# Tuning the lattice parameter a of HfTi5Si6 (Pmmm) through the pressure

To find the pressure at which HfTi5Si6 (Pmmm) has a lattice parameter a of 3.613 Å, within 0.005 Å, a series of PET-MAD-S 1.6 calculations was run in UPET. Only the settings 0, 5, 10 and 20 GPa were available for the runs.

A first calculation at 0 GPa returns 3.645 Å.

At this point the result is too high. It is known that pressure usually shortens the lattice parameters. This points the search toward 10 GPa, where the value is 3.587 Å.

A linear estimate from the last two results places the target near 5.5 GPa, so the next run is at 5 GPa, the closest available setting. It yields 3.612 Å.

Since this falls within the tolerance, the search is finished.